Candidates: 12 crystals that contain sulfur. Target density 2.58 g/cm³ ± 0.20 g/cm³. One calculation per candidate, optB88-vdW, CP2K.

Known mean atomic mass for all candidates:

<table>
<tr><th>candidate</th><th>structure</th><th>mean atomic mass (u)</th></tr>
<tr><td>TaWSe2S2</td><td>P-6m2</td><td>97.81</td></tr>
<tr><td>Hf3ReS8</td><td>P-6m2</td><td>81.51</td></tr>
<tr><td>Hf5Se8S2</td><td>P-3m1</td><td>105.89</td></tr>
<tr><td>PdGeS3</td><td>C2/m</td><td>55.05</td></tr>
<tr><td>InPS4</td><td>I-4</td><td>45.67</td></tr>
<tr><td>Cs2SBrF6</td><td>Fm-3m</td><td>49.18</td></tr>
<tr><td>W3MoSe2S6</td><td>P3m1</td><td>83.15</td></tr>
<tr><td>TaPtS4</td><td>P2/m</td><td>84.05</td></tr>
<tr><td>K3NaS2O8</td><td>P-3m1</td><td>23.74</td></tr>
<tr><td>NbS</td><td>NiAs type</td><td>62.48</td></tr>
<tr><td>CaS</td><td>rock salt</td><td>36.07</td></tr>
<tr><td>NbMo3Se3S5</td><td>P3m1</td><td>64.83</td></tr>
</table>

Guide for the search: in earlier results for crystals that contain sulfur, density mostly rises with mean atomic mass, a higher mean atomic mass going with a higher density.

The first candidate, NbS, gives 6.58 g/cm³. Too high, so the search moves to a lower mean atomic mass. K3NaS2O8, with 23.74 u, gives 2.72 g/cm³. That meets the target of 2.58 g/cm³, so this crystal is the one looked for. Stopped after two runs.